Using VASP with PBEsol, we search for the biaxial strain in the (001) plane at which the in-plane stress of Si3GeO8 (Cmmm) comes to -4.51 GPa within 0.80 GPa. Runs are only possible at the following settings: -1.6, -0.8, +0.8 and +1.6 %.

Our first run is at -1.6 % and gives -8.58 GPa. So far the value is too low. Since more stretching needs more tensile stress, the next run moves to the side that this points to, with +0.8 %, and gives 3.65 GPa. A straight line through the last two runs reaches the target at about -0.80 %. The nearest available setting is -0.8 %, which gives -4.10 GPa. This meets the tolerance, and the search ends here, having taken three runs in total.

For reference, every run described above is collected in the following table, in the order it was carried out.

| strain (%) | in-plane stress (GPa) |
|---|---|
| -1.6 | -8.58 |
| 0.8 | 3.65 |
| -0.8 | -4.10 |